The aim here is a density of 4.680 g/cm³ for SiGe2Sn (P6_3mc), accurate to 0.010 g/cm³, and the setting to vary is the biaxial strain in the (0001) plane. All runs use MACE-MPA-0 in MACE 0.3.16. We should keep in mind that runs can only be made at the following settings: -1.6, -0.8, 0, +0.8 and +1.6 %.

At −0.8 %, the starting point, the result is 4.792 g/cm³.

The value so far is too high. Since stretching a crystal usually lowers its density, the next setting should lie on the side this indicates, and so we take 0 %, which gives 4.738 g/cm³.

The straight line through the two most recent results crosses the target close to +0.86 %. So we run at +0.8 %, the nearest setting, and get 4.684 g/cm³.

With this the target of 4.680 g/cm³ is reached within the tolerance, and the search ends after three runs.